Among 14 crystals that contain zinc, one was sought whose shear modulus came to 19 GPa, to within 1 GPa. The candidates were calculated one by one with SevenNet-0, using SevenNet.

Values of the formation energy, known for each candidate from earlier work, are given in the table below.

| candidate | structure | formation energy (eV/atom) |
|---|---|---|
| MgZn2CdO4 | Ima2 | -1.6122 |
| ZnCd2O3 | P-6m2 | -1.0840 |
| YZnGaO4 | R3m | -2.3662 |
| ZnCuO2 | Ima2 | -0.9257 |
| MgZnF4 | Cmmm | -2.8920 |
| Zn4TeSe3 | P-43m | -0.6502 |
| Zn2AlCuTe4 | Ama2 | -0.4280 |
| Zn5HgTe6 | Cm | -0.4390 |
| Zn3Ga2GeO8 | Cm | -1.6082 |
| Zn4TeSe2S | P3m1 | -0.6478 |
| ZnGeSnO4 | Imma | -1.2624 |
| MgZn5Cd2Te8 | P3m1 | -0.5319 |
| MgZn3Cd2O6 | C2 | -1.4993 |
| ZnAg2PbS4 | I-42m | -0.2609 |

The selection was guided by earlier results for crystals that contain zinc, in which the shear modulus was mostly lower where the formation energy was higher.

The first crystal calculated was ZnCd2O3. Its shear modulus came out at 25 GPa. The value lay above the target. The next candidate therefore had a higher formation energy: Zn4TeSe3, with -0.6502 eV/atom, which gave 18 GPa. It was thus the crystal that had been looked for, with a result matching the target of 19 GPa.